Search among 9 crystals of space group C2/c that contain sulfur for an effective electron mass of 0.493 mₑ, tolerance 0.020 mₑ. Each candidate run separately with r2SCAN in VASP. The table lists the minimum direct gap for each candidate. These values come from earlier calculations.

```
candidate  minimum direct gap (eV)
YTaS4                        1.013
K2Bi4S7                      1.832
K2Sb4S7                      1.958
LaNbS4                       0.852
Ag3AsS3                      2.015
AgSbS2                       1.750
K2P4S7                       1.848
KSbS2                        1.890
K2As4S7                      2.155
```

Among crystals of space group C2/c that contain sulfur, earlier results link a larger minimum direct gap to a larger effective electron mass in most cases. The choice follows this.

Run 1 is K2P4S7. Its effective electron mass comes out at 0.928 mₑ. The value is too high. With a smaller minimum direct gap of 1.013 eV, YTaS4 is next and gives 0.499 mₑ. This crystal is the one we wanted. Search done after two runs.